We want the strain along [111] under uniaxial stress at which PbS (rock salt) has a mean nearest-neighbour distance of 3.008 Å, within 0.001 Å. The calculations for this are done with PBE in VASP 6.6.1. We can only run the calculations at the following settings: 0, +1.2, +2.4 and +3.6 %. Values in between are not available.

We start at 0 % and get 3.004 Å. So far the value is too low. Here some physics helps: stretching a crystal usually moves its atoms apart. Following that, we try +1.2 % and get 3.008 Å. This result is within the tolerance, and we are done after two runs.